Crystals of space group Cm that contain selenium: picking a crystal with the desired band gap

The task is to find, among 11 crystals of space group Cm that contain selenium, one whose band gap is 0.197 eV within 0.040 eV. The band gap comes from PBEsol calculations in the unnamed plane-wave code, run for one candidate at a time.

Here is the mean atomic mass for all candidates, which was known beforehand.

```
candidate       mean atomic mass (u)
CdHg3Se4                      128.76
Hg3SeS2                       124.14
Ge3SnTe2Se2                    93.72
Ge2BiSbTe2Se3                 107.57
Zn5HgSe2S4                     67.81
Ge2BiSbSe5                     96.76
Li3AlGa2Se3S3                  43.36
Zn3Al3SbAs2Se3                 65.47
Mg2Cd3Te3Se2                   92.66
ScGe2Sb3Te4Se4                 98.70
GeSn2Te3Se                    110.26
```

Earlier results for crystals of space group Cm that contain selenium show that those with a higher mean atomic mass mostly have a smaller band gap. That guides the choice of the next candidate.

First up is Li3AlGa2Se3S3. Its band gap comes out at 0.735 eV. That is too high, so the next pick has a higher mean atomic mass: Zn5HgSe2S4, with 67.81 u. It gives 1.181 eV. This run on Zn5HgSe2S4 did not follow the expected trend, so the mean atomic mass is not the only thing that counts. The search continues. To bring the value down, the next candidate has a higher mean atomic mass: Hg3SeS2 (124.14 u). The result is 0.000 eV. A straight line through the last two results puts the target at a mean atomic mass of about 114.74 u. Of the remaining candidates, GeSn2Te3Se comes closest with 110.26 u, and it gives 0.000 eV. The last result lies below the target. Going to a lower mean atomic mass, the choice is ScGe2Sb3Te4Se4 with 98.70 u, giving 0.184 eV. With this result inside the tolerance, the search is complete after five runs.